# Finding the right pressure for a target volume per atom of K5ICl4 (R-3m)

Using PBEsol in VASP 6.6.1, we search for the pressure that gives K5ICl4 (R-3m) a volume per atom of 29.96 Å³, within a tolerance of 0.20 Å³. Calculations can be done at 0, 1, 2 and 4 GPa and at no other settings.

We start at 0 GPa and get 32.74 Å³. The current value is too high. From physics, pressure lowers the volume per atom, so the search moves on to 2 GPa. The result is 29.82 Å³. This lands close enough to 29.96 Å³, and we stop.